For SrNiAgAs2 (I-4m2), we want to find the biaxial strain in the (001) plane at which the minimum optical phonon frequency comes to 39.4 cm⁻¹, within 2.0 cm⁻¹. We answer this with calculations using PBEsol in the unnamed plane-wave code. It helps to know from the start that runs are possible only at -1, 0, +1 and +2 % and at no setting in between.

As a starting point we choose +2 %, and the calculation gives 10.2 cm⁻¹.

A value that is too low at an extreme setting narrows the search a good deal: only the settings on one side are left. Following this, we move on to +1 %. The calculation gives 25.7 cm⁻¹.

A linear estimate from the last two runs puts the target at about +0.1 %. The nearest setting we can use is 0 %, which gives 35.3 cm⁻¹.

We moved in the right direction, but not far enough. So we go on to -1 % and get 43.4 cm⁻¹.

The search ends without a matching setting. The target of 39.4 cm⁻¹ lies between the results for -1 % and 0 %, which are neighbouring settings, but neither result is within the tolerance. The closer of the two is -1 %, with 43.4 cm⁻¹. A straight line between the two results would reach the target at about -0.5 %.